We are looking among 14 crystals of space group R3m that contain sulfur for one with a minimum direct gap of 0.908 eV, to within 0.100 eV. Each candidate is calculated separately with HSE06 in the unnamed code. We did not relax the structures again here. They come from an earlier relaxation with r2SCAN. Each candidate's mean atomic mass is known in advance and given below.

```
candidate   mean atomic mass (u)
ZnS                        48.72
AuCSN                      63.76
AgCSN                      41.49
CuSiAsS                    49.65
Zn5Cd2S7                   55.44
In4CdSb4S                 109.08
Zn5Se4S                    67.48
Zn2CdHgS4                  71.50
CdZnS2                     60.48
LiCSN                      16.25
Cd5Se4S                    91.00
Cd2TeS                     96.12
Zn2TeS                     72.60
Zn3Hg2SeS4                 80.45
```

Earlier results for crystals of space group R3m that contain sulfur show that those with a higher mean atomic mass mostly have a smaller minimum direct gap. We use this to guide the choice among the candidates. Our first calculation is for In4CdSb4S: 0.261 eV. Below target, so we go to Cd2TeS, whose mean atomic mass is lower at 96.12 u. Result: 0.867 eV. That meets the target of 0.908 eV within the tolerance, and the search stops here.